Using PBE+D3(BJ) in VASP 6.6.1, the strain along [010] under uniaxial stress is varied until the volume per atom of W4Se5S3 (Cm) lies within 0.040 Å³ of 19.301 Å³. Runs are possible at -3, -1.5, 0, +1.5 and +3 % only, so the answer has to be one of these settings.

With the setting at 0 %, the first result is 18.958 Å³. So far the result is too low, and because stretching a crystal usually gives it more volume, the search moves to +3 %. There the calculation gives 19.320 Å³. That result lies close enough to 19.301 Å³, so no further run is needed. For exactly 19.301 Å³, interpolation between the runs gives about +2.84 %.